**Screening crystals that contain silver for a wanted volume per atom**

The question is which of 14 crystals that contain silver has a volume per atom of 14.580 Å³, within 0.600 Å³. The volume per atom is calculated for one candidate at a time with r2SCAN+D3(BJ) in the unnamed plane-wave code.

Each candidate's mean atomic mass is known beforehand and shown below.

| candidate | structure | mean atomic mass (u) |
|---|---|---|
| InAgSe2 | I-42d | 95 |
| AgCNO | Ama2 | 37 |
| LiIn2AgTe4 | I-4 | 107 |
| Cu2AgRh | Heusler | 84 |
| Mg2AlAgS4 | I-42m | 39 |
| SrAgBiSe3 | P2_1/m | 107 |
| AgAsSe2 | R-3m | 85 |
| InAgGeSe4 | I-4 | 87 |
| LiAg | CsCl type | 57 |
| Ag2C2SN2O | Pm | 39 |
| AgGaS2 | I-42d | 60 |
| VAgO3 | Fd-3m | 41 |
| BaNaAgSnSe4 | C2 | 88 |
| Ag2HgGeSe4 | I-42m | 101 |

Among crystals that contain silver, the earlier results show a trend: a higher mean atomic mass mostly comes with a larger volume per atom. This tells us where to look.

For the first calculation I took LiIn2AgTe4. The result is 32.976 Å³. Too high, so the next choice is AgCNO, whose mean atomic mass is lower at 37 u. The result is 14.081 Å³. This crystal matches the target within tolerance, which ends the search.